For Al3GaSb3P (Amm2), the share of Sb replaced by As is to be found at which the volume per atom comes to 22.900 Å³, with a tolerance of 0.200 Å³. The runs are done with PBE in Quantum ESPRESSO 7.5. No settings other than 0, 33.3, 66.7 and 100 % are accessible for the runs.

The search is started at 33.3 %, where 25.925 Å³ results. Too high a value is found, but one run does not show the direction. A second run at 100 % gives 22.845 Å³. This result is accepted, as it falls within the tolerance of the target. The search required two runs. By interpolation between runs, the exact value of 22.900 Å³ corresponds to about 98.8 %.